The target is a minimum direct gap of 0.584 eV, within 0.100 eV. The candidates are 16 crystals of space group R3m. Each run uses PBEsol in Quantum ESPRESSO 7.5 on one candidate. The following table gives the formation energy of each candidate. The values come from earlier calculations.

<table>
<tr><th>candidate</th><th>formation energy (eV/atom)</th></tr>
<tr><td>Zn2SeS</td><td>-0.73</td></tr>
<tr><td>Mg4CdS5</td><td>-1.26</td></tr>
<tr><td>MgGaInO4</td><td>-2.09</td></tr>
<tr><td>ScAlCdO4</td><td>-2.40</td></tr>
<tr><td>GeC</td><td>0.37</td></tr>
<tr><td>YInS2</td><td>-1.43</td></tr>
<tr><td>Ba2HF3</td><td>-3.04</td></tr>
<tr><td>Mg3GaInO6</td><td>-2.31</td></tr>
<tr><td>Zn2Pb3Se2S3</td><td>-0.43</td></tr>
<tr><td>Y2Sc3In2N7</td><td>-1.36</td></tr>
<tr><td>CsS3Br</td><td>-0.42</td></tr>
<tr><td>Pb7Se3S4</td><td>-0.55</td></tr>
<tr><td>Al2Ga3Sb5</td><td>-0.11</td></tr>
<tr><td>Zn2Cd5S7</td><td>-0.66</td></tr>
<tr><td>CoAgAsCl</td><td>-0.13</td></tr>
<tr><td>Sc2Al3In2N7</td><td>-1.04</td></tr>
</table>

Within crystals of space group R3m, the minimum direct gap is mostly smaller where the formation energy is higher. This rule from earlier results directs the search.

The search starts with Mg3GaInO6. The result is 2.249 eV. This is above the target. The next crystal is Zn2SeS, whose formation energy of -0.73 eV/atom is higher. It gives 1.424 eV. Too high a value calls for a higher formation energy. The next candidate is Al2Ga3Sb5, at -0.11 eV/atom. The result is 0.239 eV. The last two results define a straight line. It reaches the target at a formation energy of about -0.29 eV/atom. CsS3Br is nearest among those left, at -0.42 eV/atom, and it gives 1.405 eV. A linear estimate from the last two results gives a formation energy of about -0.20 eV/atom. The closest remaining candidate is CoAgAsCl, with -0.13 eV/atom. Its result is 0.630 eV. The target of 0.584 eV is reached within the tolerance. This crystal is the answer, found after five runs.